# The minimum direct gap of SrWO4 (I4_1/a) as a function of biaxial strain in the (110) plane

The question is at which biaxial strain in the (110) plane the minimum direct gap of SrWO4 (I4_1/a) reaches 4.33 eV, within 0.01 eV. Calculations with WC in SIESTA answer it. The calculations rest on structures relaxed earlier with HSE06. Calculations are available only at -3.6, -2.4, -1.2 and 0 %, so the answer must be chosen from these settings.

A first calculation at -1.2 % yields 4.38 eV. This is too high, and one run does not show which way to go, so a second run follows at -3.6 %. It gives 4.28 eV. A straight line through the last two runs reaches the target near -2.4 %. The nearest available setting, -2.4 %, gives 4.33 eV. With this result inside the tolerance, the search stops.